We search 9 crystals of the Cu3Au type for a bulk modulus of 80.7 GPa, within 6.0 GPa, and calculate the bulk modulus for one candidate at a time with PET-OMat-S in UPET. From earlier calculations, I already know the mean nearest-neighbour distance of every candidate:

| candidate | mean nearest-neighbour distance (Å) |
|---|---|
| Al3Co | 2.678 |
| InAg3 | 2.995 |
| RhRu3 | 2.695 |
| TiAl3 | 2.814 |
| AgRh3 | 2.760 |
| ScAl3 | 2.903 |
| Pd3Ru | 2.760 |
| FeRu3 | 2.643 |
| GdTl3 | 3.405 |

The choice follows a trend from earlier results. In crystals of the Cu3Au type, the bulk modulus is mostly lower when the mean nearest-neighbour distance is larger.

1. The search opens with AgRh3, which gives 192.3 GPa.
2. With the result above the target, we turn to a larger mean nearest-neighbour distance. The candidate InAg3 has a mean nearest-neighbour distance of 2.995 Å and gives 76.2 GPa.

The result falls within the tolerance, so this is the crystal the search is after.